The task is to find which of 11 crystals that contain sulfur has an effective hole mass of 0.68 mₑ, within 0.03 mₑ. The effective hole mass is calculated for one candidate at a time, with PBEsol in VASP.

Each candidate already has a calculated band gap. The values are as follows.

```
candidate	band gap (eV)
Zn6Te5S (P31m)	1.1
Mg2HgTe2S (P3m1)	0.6
K2S (Pnma)	2.3
Lu4S5O (C2)	2.2
In2CdSe3S (P1)	1.0
Ga2CdS4 (spinel)	1.4
Cd3Se2S (R3)	0.6
Zr3HfS8 (P1)	0.5
AlIn3S4 (Pm)	1.2
Pb6Te2SeS3 (P3m1)	0.8
Zn5HgTe5S (Cm)	0.5
```

Earlier results cover crystals that contain sulfur. In them, a larger effective hole mass usually accompanies a larger band gap. That trend guides which candidate comes next. The search starts with Pb6Te2SeS3. The result is 0.30 mₑ. The result is below the target. So a crystal with a larger band gap comes next: AlIn3S4, at 1.2 eV. It yields 0.42 mₑ. The last two results define a straight line. It reaches the target at a band gap of roughly 2.1 eV. Lu4S5O, at 2.2 eV, is the nearest remaining crystal. It yields 0.94 mₑ. Too high. The next pick is Ga2CdS4, whose band gap is smaller, at 1.4 eV. The result is 0.67 mₑ. It matches the target of 0.68 mₑ. The search stops after four runs.